# Finding the right strain along [1-100] under uniaxial stress for the density of Zr2SN2 (P6_3/mmc)

The goal is to find the strain along [1-100] under uniaxial stress at which the density of Zr2SN2 (P6_3/mmc) comes to 5.75 g/cm³, give or take 0.01 g/cm³. The tool for this is LDA, run in the unnamed code. The calculations could be run only at -3, -1.5, 0, +1.5 and +3 %.

A first run at 0 % returns 5.78 g/cm³.

The result is too high. Basic physics says that stretching a crystal usually lowers its density. This makes +1.5 % the sensible next setting. It returns 5.75 g/cm³.

That counts as a match for 5.75 g/cm³. The search stops after two runs.